This study identifies, by calculation, the biaxial strain in the (001) plane required for the volume per atom of AlP (zinc blende) to equal 20.536 Å³ within 0.020 Å³. All runs use PBEsol as implemented in Quantum ESPRESSO. No settings other than -1, -0.5, 0, +0.5 and +1 % were included in the calculations.

The first calculation, at 0 %, gives 20.430 Å³.

The present value is too low. Because stretching a crystal usually gives it more volume, the appropriate next setting is +0.5 %, and this yields 20.528 Å³. Agreement with 20.536 Å³ is thus achieved within the tolerance, concluding the search after two runs.